**Looking through crystals that contain tantalum for the right formation energy**

Among 15 crystals that contain tantalum, I looked for one with a formation energy of −0.6027 eV/atom, within 0.1000 eV/atom, calculating one at a time with PBEsol in VASP 6.6.1.

I have listed the mean nearest-neighbour distance for every candidate below, as known from earlier calculations.

```
candidate     structure  mean nearest-neighbour distance (Å)
KTa3O8             Pmmn                                1.934
CaTaNO2            P4mm                                2.032
Ta2Nb3P5           C2/m                                2.462
Ti2TaNbO8            Pm                                1.968
Ti4TaC5          I4/mmm                                2.133
TaVN               P3m1                                2.051
Ta4NbMo3C4           Pm                                2.135
TaRu3        Cu3Au type                                2.726
Sr2LaTaO6           R-3                                2.135
Sr2TaInO6        P2_1/c                                2.108
Ta2W2Te6SeS          Pm                                2.673
Ta2VSiC2           I4mm                                2.193
Ta2Mo3             R-3m                                2.725
TaW2N3              R32                                2.192
Ta2AlCu          P4/mmm                                2.748
```

To choose, I relied on what earlier results show for crystals that contain tantalum: where the mean nearest-neighbour distance is larger, the formation energy is mostly higher too.

Ta2AlCu came first and gave −0.0585 eV/atom.

Too high, so I picked Ta2Mo3, whose mean nearest-neighbour distance of 2.725 Å is smaller. Its result was −0.1714 eV/atom.

That is too high, so the next candidate needed a smaller mean nearest-neighbour distance: Ta2Nb3P5, with 2.462 Å. It gave −0.6302 eV/atom.

That puts it within the tolerance, so I stopped the search with this crystal.